Selection of crystals of four elements by longitudinal speed of sound

To find which of 11 crystals of four elements came to a longitudinal speed of sound of 3.23 km/s, within 0.10 km/s, candidates were calculated singly in UPET with PET-MAD-S 1.6.

Values of mean nearest-neighbour distance from earlier calculations were available for all candidates and are given below.

```
candidate             mean nearest-neighbour distance (Å)
Zr2Hf2CN2 (P2)                                     2.2522
Al3GaPN3 (Cm)                                      1.9608
Zr2Nb3C2N3 (I4mm)                                  2.2158
K6Au2Si3Ge5 (Pm)                                   2.7912
Be3CdHgSe5 (Imm2)                                  2.3447
TiRu2WO8 (P2/m)                                    1.9414
ZrBN2Cl (I-4m2)                                    1.7968
RbNaMg2F6 (P4/mmm)                                 2.1320
MgSnAsP (I2_12_12_1)                               2.5636
HfTiW2O8 (Cmmm)                                    1.9936
Na2TiWO6 (P4/mmm)                                  2.0221
```

Among crystals of four elements, a larger mean nearest-neighbour distance had mostly gone with a lower longitudinal speed of sound in earlier results. The choice was guided by this.

First, ZrBN2Cl was taken, giving a longitudinal speed of sound of 6.95 km/s. Too high. The search moved to a larger mean nearest-neighbour distance and chose MgSnAsP, at 2.5636 Å, which gave 4.71 km/s. Since the value exceeded the target, the next candidate was K6Au2Si3Ge5, with a larger mean nearest-neighbour distance of 2.7912 Å. Its result was 3.20 km/s. This crystal matched the target of 3.23 km/s, and the search was ended after three runs.